### Density across crystals that contain selenium: finding a crystal with a set value

Problem: which of 9 crystals that contain selenium has a density of 5.3 g/cm³, within 0.1 g/cm³? The density is calculated for one candidate at a time with r2SCAN+D4 in VASP. The mean atomic mass of each candidate is already known and listed below.

```
candidate	mean atomic mass (u)
Sb2TeSe2 (R3m)	105.8
BiSe (P-3m1)	144.0
Sb2Te2Se (R-3m)	115.5
As2Se3 (C2/m)	77.4
Sb4Te2Se3S (Pm)	101.1
Zn3CdTe2Se2 (Pm)	90.2
Bi3Se4 (R-3m)	134.7
MgCd2Te2Se (Cm)	97.2
GaIn3Se4 (P3m1)	91.3
```

Here we rely on earlier results for crystals that contain selenium, in which a higher mean atomic mass mostly goes together with a higher density. A first calculation on Sb4Te2Se3S returns 5.9 g/cm³. Too high, then. Next is Zn3CdTe2Se2, whose mean atomic mass of 90.2 u is lower, and it yields 5.6 g/cm³. From a linear estimate, the target corresponds to a mean atomic mass near 79.3 u. The closest remaining crystal is As2Se3, at 77.4 u, and its result is 5.3 g/cm³. Since this crystal meets the target, the search is complete after three runs.